The task is to find the strain along [100] under uniaxial stress at which the Fermi velocity of SrIn2Ag (P4/mmm) reaches 6.72 ×10⁵ m/s, within 0.04 ×10⁵ m/s. We answer this with PBEsol calculations in the unnamed plane-wave code. The settings we are able to run are -1.5, 0, +1.5 and +3 %, and no others.

Our starting point is 0 %, with a result of 6.96 ×10⁵ m/s.

Since the value is too high and one run gives no direction, we try +1.5 % next, which gives 6.73 ×10⁵ m/s.

That falls within the tolerance, so the search is finished.